## Search over biaxial strain in the (001) plane for the refractive index of BaSrTi2O6 (Cm)

Which biaxial strain in the (001) plane brings the refractive index of BaSrTi2O6 (Cm) to 2.420, within 0.008? PBEsol calculations in the unnamed plane-wave code are made at several settings to find out. The available settings are limited to 0, +1.5, +3 and +4.5 %.

The first run, at 0 %, gives 2.473.
With the extreme setting, the first result was too high. The search therefore continued on the one remaining side with +1.5 %, which gave 2.424.
This is within the tolerance. The search ends after two runs.